Search among 14 crystals of four elements for a minimum direct gap of 3.30 eV, tolerance 0.07 eV. Each candidate run separately with PBEsol in VASP.

Earlier calculations give the formation energy of each candidate. They are listed below.

```
candidate,structure,formation energy (eV/atom)
Na2BiSbTe4,C2/m,-0.4793
AlGaBi2O6,P-6m2,-1.7699
Zn2Ge2N3Cl3,R3,-0.3383
LaLuSc2O6,Pm,-3.5006
AgBiTeSe,R3m,-0.0757
LaAl2Bi5O12,Cm,-2.0017
ScTaPb2O6,C2/m,-2.4589
LiMg2AlSe4,I-42m,-1.1346
ScTaPb2O6,Amm2,-2.4373
HfCd4SnO8,P2/m,-1.7768
GaInSn2O6,R3,-1.5530
Y2ScGaN4,R-3m,-1.4374
KYHf2S6,Amm2,-1.5422
Ba6SiSnO10,I-42m,-2.6396
```

Earlier results on crystals of four elements: as the formation energy rises, the minimum direct gap mostly falls. A higher formation energy usually means a smaller minimum direct gap. This guides which candidate to try. Started with Zn2Ge2N3Cl3. Got 1.32 eV. Too low a result points to a lower formation energy, and Ba6SiSnO10, at -2.6396 eV/atom, is calculated next, yielding 1.76 eV. This is below the target, so a crystal with a lower formation energy is next: LaLuSc2O6, with -3.5006 eV/atom. It gives 3.34 eV. This is the one. We stop here.